### Crystals of space group I4_1/a screened for a given density

Calculations with r2SCAN+D3(BJ) in the unnamed code were made, one candidate at a time, to find which of 10 crystals of space group I4_1/a had a density of 6.6 g/cm³ within 0.2 g/cm³. The mean atomic mass of each candidate was already known and is listed below.

\begin{tabular}{lr}
\hline
candidate & mean atomic mass (u) \\
\hline
BaWS4 & 74.9 \\
ScVO4 & 26.6 \\
YVO4 & 34.0 \\
SiGeO4 & 27.5 \\
LuBiO4 & 74.7 \\
LuNbO4 & 55.3 \\
LuSbO4 & 60.1 \\
SiGeS4 & 38.2 \\
GeSnS4 & 53.3 \\
ZrSnO4 & 45.7 \\
\hline
\end{tabular}

For crystals of space group I4_1/a, a higher mean atomic mass had mostly gone with a higher density in earlier results, and this was used to decide which candidate to try. First, ScVO4 was calculated: 4.3 g/cm³. The result was too low. Next came ZrSnO4, with a higher mean atomic mass of 45.7 u, which gave 6.7 g/cm³. Its result matched 6.6 g/cm³ within the tolerance, which made it the crystal looked for.